Which of 14 crystals that contain cobalt had a density of 9.38 g/cm³, within 0.20 g/cm³? To find out, we calculated the density of one candidate at a time, using PBEsol in Quantum ESPRESSO.

The mean atomic mass of each candidate was known beforehand and is listed below.

| candidate | mean atomic mass (u) |
|---|---|
| CoRu (Cmmm) | 80.0 |
| Co2PdGe (Heusler) | 74.2 |
| TiCo3N (Pm-3m) | 47.7 |
| Fe2CoNi2 (I4mm) | 57.6 |
| LaAl4Co (Pmma) | 51.0 |
| MnFeCoPd (Pmmm) | 69.0 |
| Fe2CoNi (R-3m) | 57.3 |
| AlCoNi (I4mm) | 48.2 |
| FeCoNiPd (Pmmm) | 70.0 |
| CoPtSeO (R3m) | 87.2 |
| CoNiCuPt (Pmmm) | 94.1 |
| Co4AsC2Cl (P-6m2) | 46.3 |
| Co3Ru2Si10 (R-3m) | 44.0 |
| ZrCo5PtGe6 (Cmm2) | 78.2 |

Our choice was guided by earlier results for crystals that contain cobalt. In those, a higher mean atomic mass had mostly come with a higher density. As the first candidate we took Fe2CoNi2. The result was 8.91 g/cm³. The last value was too low, so we looked for a higher mean atomic mass. With 69.0 u, MnFeCoPd fit, and it gave 9.04 g/cm³. Since the value was too low, the next candidate needed a higher mean atomic mass. We took Co2PdGe (74.2 u), which gave 10.07 g/cm³. A straight line through the last two results gave about 70.7 u for the mean atomic mass we needed. The closest candidate still available was FeCoNiPd, at 70.0 u, and it gave 9.84 g/cm³. This search did not find a crystal, and it is worth seeing why it stopped. The results so far, read through the search rule, placed the wanted mean atomic mass between 69.0 u and 70.0 u, and no untried candidate lay in that range. The closest one was MnFeCoPd, with 9.04 g/cm³. In total the search took four runs.